Our aim was to locate the volume per atom at which TiCo (CsCl type) has a pressure of −3.4 GPa, allowing a deviation of 0.4 GPa, and we did this through a series of PBE calculations in the unnamed code. Our runs are restricted to 12.422, 12.648, 12.858, 13.121, 13.313 and 13.383 Å³, which means any answer must come from among these points.

The first run, at 12.422 Å³, gave 11.4 GPa. The value obtained so far was too high, and since a smaller volume means a higher pressure, the search moved to 13.121 Å³, which gave 0.0 GPa. From a linear estimate based on the last two runs we expected the target at about 13.329 Å³, so we ran at 13.313 Å³, the closest setting available, and obtained −2.3 GPa. Drawing a straight line through the two most recent results puts the target near 13.405 Å³. We therefore chose 13.383 Å³, which is as close as the settings allow, and found −3.4 GPa. This lies within the tolerance, so the search ended here after four runs.